Mean nearest-neighbour distance screening across crystals of three elements

Target: a mean nearest-neighbour distance of 2.027 Å, within 0.060 Å, among 12 crystals of three elements. Each candidate is calculated separately with rev-vdW-DF2 in VASP.

Each candidate is listed with its mean atomic mass, which is already known.

| candidate | structure | mean atomic mass (u) |
|---|---|---|
| Mn2SbCl | P4mm | 66.8 |
| B2SeC | R3m | 28.2 |
| WTeO6 | Pmma | 50.9 |
| B2SbN3 | Cmcm | 30.9 |
| CoSnH3 | Cmcm | 36.1 |
| Sn2SeS | Pmn2_1 | 87.1 |
| Mo2Sn3S10 | C2/m | 57.9 |
| Bi6Te7Se2 | C2/m | 153.7 |
| NbRuSe4 | P-6m2 | 85.0 |
| Sn2Te3Se | P-6m2 | 116.5 |
| W3MoO8 | Imm2 | 64.6 |
| W2SeS3 | P-6m2 | 90.5 |

Trend for crystals of three elements from earlier results: higher mean atomic mass, mostly larger mean nearest-neighbour distance. The search follows this trend. The search begins with W2SeS3, for which the calculated mean nearest-neighbour distance is 2.439 Å. Since the result exceeds the target, the search turns to W3MoO8, whose mean atomic mass is lower, at 64.6 u. Its result is 2.043 Å. This meets the target within the tolerance, and the search among the crystals ends here.